Adjusting biaxial strain in the (10-10) plane to reach a target strain normal to the plane in Si (P6_3/mmc)

At which biaxial strain in the (10-10) plane does the strain normal to the plane of Si (P6_3/mmc) reach -0.4 %, within 0.1 %? Calculations with LDA in CP2K 2026.2 answer the question. Calculations are available only at -1, -0.5, +0.5 and +1 %.

Starting at -0.5 %, the result is 0.2 %. The value found up to this point is too high. A crystal that is stretched in a plane usually gets thinner across it, so the search moves to +1 %, where the result is -0.5 %. That is close enough to the target of -0.4 %, and the search stops here.